We wish to determine the biaxial strain in the (0001) plane for which GaInAsP (R3m) has a strain normal to the plane of 0.4 %, allowing a tolerance of 0.1 %. Each trial is a calculation with PET-OMat-S, carried out in UPET. The search is restricted to the settings at which runs can be performed, namely -2, -1, +1 and +2 %.

The calculation at +2 %, our starting point, gives -0.9 %.
As the value found so far is too low and a crystal that is stretched in a plane usually gets thinner across it, the search continues with -1 %. The result at this setting is 0.5 %.
This meets the target: at -1 % the value is 0.5 %, which agrees with 0.4 % within the tolerance. In all, two runs were needed.